Selecting among crystals of space group Cmcm that contain germanium by density of states near the Fermi level

The question to be answered is which of 10 crystals of space group Cmcm that contain germanium has a density of states near the Fermi level of 0.485 states/eV per atom, within 0.010 states/eV per atom. The density of states near the Fermi level is calculated for one candidate at a time with r2SCAN in the unnamed code. For each candidate, the mean nearest-neighbour distance has been calculated previously. These values are collected in the table.

| candidate | mean nearest-neighbour distance (Å) |
|---|---|
| ZrGe2 | 2.678 |
| V3GeN | 2.099 |
| ScGe | 2.687 |
| FeCo3Ge | 2.448 |
| ThGe2 | 2.830 |
| TaGe | 2.598 |
| YGe | 2.829 |
| YGe3 | 2.604 |
| TiGe | 2.560 |
| HfGe | 2.659 |

The selection is guided by earlier results for crystals of space group Cmcm that contain germanium, in which a larger mean nearest-neighbour distance mostly accompanies a lower density of states near the Fermi level.

For V3GeN, taken first, the density of states near the Fermi level comes out as 0.701 states/eV per atom.

Since the result exceeds the target, the next candidate should have a larger mean nearest-neighbour distance. FeCo3Ge is chosen (2.448 Å), and 0.527 states/eV per atom is obtained.

Drawing a straight line through the two most recent results places the target near a mean nearest-neighbour distance of 2.532 Å. The candidate closest to this is TiGe (2.560 Å), which yields 0.479 states/eV per atom.

The search is concluded here, as this crystal gives the required value.